We run the unnamed code with PBEsol at several values of the pressure until the volume per atom of Ta3Nb5N8 (Pm) lies within 0.02 Å³ of 10.00 Å³. The setup permits runs at 0, 4, 8 and 16 GPa. No intermediate or further settings enter the calculation.

We start at 0 GPa and obtain 10.44 Å³. So far the value is too high. We know that pressure lowers the volume per atom. The next run therefore uses 4 GPa and returns 10.33 Å³. A linear estimate from the last two runs places the target near 16.0 GPa. We run at 16 GPa, the closest setting available, and obtain 10.01 Å³. The result meets the target of 10.00 Å³ within the tolerance, so the search stops here.